This search looks for the strain along [100] under uniaxial stress that brings the uniaxial stress of Ga2In3Sb3As2 (Cm) to -0.57 GPa within 0.10 GPa. All runs use PBEsol in VASP 6.6.1. Runs are possible at -1.5, -0.75, +0.75 and +1.5 % only, so the answer has to be one of these settings.

At +1.5 %, the first run yields 1.20 GPa. It is known that more stretching needs more tensile stress. With the current value too high, this points to +0.75 %, and the result there is 0.61 GPa. The last two runs, joined by a straight line, point to about -0.75 %. The run is made at -0.75 %, the nearest available setting, with a result of -0.61 GPa. With this value inside the tolerance, the search stops after three runs.